# Worked example: choosing from point defects in crystals that contain oxygen by defect formation energy

Here we search 12 point defects in crystals that contain oxygen for a defect formation energy of 2.7 eV, allowing 0.5 eV either way. Every calculation is a MACE-MPA-0 run in MACE 0.3.16, made for one candidate before moving on. The following table lists the outward shift of the neighbours of the candidates, as found in earlier calculations.

```
candidate,crystal structure,defect,mean outward shift of neighbours (Å)
Na3LiAl4O8,C2,"Al vacancy (site 1 of 3), cell of 31 atoms",0.4
PbSb2O6,P-31m,"Sb vacancy, cell of 26 atoms",0.2
AlGaO3,Cm,"O vacancy (next to 1 Al and 3 Ga), cell of 29 atoms",0.0
SiGe2SnO8,Cmm2,"Sn-on-Ge antisite (site 1 of 2), cell of 24 atoms",0.1
YClO,P4/nmm,"Cl vacancy, cell of 23 atoms",-0.1
Ag5HgSbO6,P-31c,"Sb-on-Ag antisite (3-fold site), cell of 26 atoms",-0.1
SrSb2O6,P-31m,"Sb vacancy, cell of 26 atoms",0.1
Ba2TaSnO6,P4/mmm,"Ba vacancy (site 2 of 3), cell of 39 atoms",0.0
Li2TiSiO5,P4/nmm,"Si vacancy, cell of 35 atoms",0.3
AlGa2InO6,R3,"Ga-on-Al antisite, cell of 40 atoms",0.1
La2O3,C2/m,"O vacancy (4-fold site), −2.4% biaxial strain in the (10-10) plane, cell of 29 atoms",0.1
SiGe3O8,Immm,"Ge vacancy (site 2 of 2), cell of 35 atoms",0.1
```

Among point defects in crystals that contain oxygen, a larger outward shift of the neighbours has mostly gone with a higher defect formation energy in earlier results, and this guides which candidate to try.

1. We begin with the O vacancy in AlGaO3, and its defect formation energy is found to be 5.5 eV.
2. To bring the value down, we move to the Cl vacancy in YClO, whose outward shift of the neighbours of -0.1 Å is smaller. Its result is 3.0 eV.

This is the crystal that meets the target of 2.7 eV, and we stop after two runs.